Picking a crystal by its band gap: a look at crystals that contain indium

Here the goal is a band gap of 2.417 eV, to within 0.100 eV, and the candidates are 9 crystals that contain indium. Using HSE06 in VASP 6.6.1, we calculate them one at a time. Before these calculations, the structures had been relaxed with r2SCAN. Each candidate's mean atomic mass is known in advance, as the table shows:

```
candidate           mean atomic mass (u)
AlInSbAs (P-4m2)                   84.62
K2InCuCl6 (Fm-3m)                  46.93
Sc6GaInN8 (C2)                     35.40
In4Bi3As (P-43m)                  145.14
Sc3Ga3In2N8 (Pm)                   42.86
InAlN2 (I-42d)                     42.45
In3AgSe2N2 (P-4m2)                 79.79
In3Os (P4_2/mnm)                  133.67
In2BiAs (P-4m2)                   128.39
```

Previous results give us a rule of thumb for crystals that contain indium. When their mean atomic mass is higher, their band gap is mostly smaller, and this guides the choice.

The first candidate is K2InCuCl6, with a band gap of 1.224 eV.

That is too low, so the next pick has a lower mean atomic mass: InAlN2, at 42.45 u. It gives 2.548 eV.

That is too high, so the next pick has a higher mean atomic mass: Sc3Ga3In2N8, at 42.86 u. It gives 2.408 eV.

That settles it: this crystal is the one we were after.